The task is to determine the strain along [110] under uniaxial stress that brings the mean nearest-neighbour distance of Sn (diamond) to 2.8040 Å ± 0.0007 Å, by calculations with GFN1-xTB in tblite. The accessible settings are limited to -3, -2, -1 and 0 %.

Starting at 0 %, the calculation returns 2.8175 Å. The current result is too high, and stretching a crystal usually moves its atoms apart. This points to −1 % as the next setting. The run there gives 2.8128 Å. A linear estimate from the last two results puts the target near −2.9 %. The closest setting available, −3 %, gives 2.8037 Å. With the target at 2.8040 Å, the result falls within the tolerance. The search therefore stops.